A target formation energy among crystals of three elements

The search covers 12 crystals of three elements, looking for a formation energy of -0.70 eV/atom give or take 0.10 eV/atom. Each candidate is calculated in turn, with vdW-DF-cx in SIESTA. Each candidate's mean atomic mass is known beforehand. The values are as follows.

| candidate | mean atomic mass (u) |
|---|---|
| Li4AgF5 (I4/mmm) | 23.06 |
| GaInSb2 (R-3m) | 107.02 |
| AlInO3 (R-3c) | 37.96 |
| P2SeO2 (I4/mmm) | 34.58 |
| CdPbS2 (Cm) | 95.93 |
| NiRuSn8 (I-4c2) | 110.94 |
| V2MnRu (P4/mmm) | 64.47 |
| TaWS4 (P-3m1) | 82.17 |
| PdBrCl (R3m) | 73.92 |
| MnBi2Te4 (R-3m) | 140.47 |
| CuSnO2 (P4mm) | 53.56 |
| Y2H2C (I-4m2) | 38.37 |

For crystals of three elements, earlier results link a higher mean atomic mass with a higher formation energy in most cases. That trend steers the choice of candidate.

1. NiRuSn8 is calculated first and gives -0.08 eV/atom.
2. That is too high, so next comes a crystal with a lower mean atomic mass: TaWS4, at 82.17 u. It gives -1.25 eV/atom.
3. Joining the last two points with a straight line gives a mean atomic mass near 95.69 u. CdPbS2, with 95.93 u, is nearest among the rest and gives -0.63 eV/atom.

Having found the crystal that meets the target, the search stops after three runs.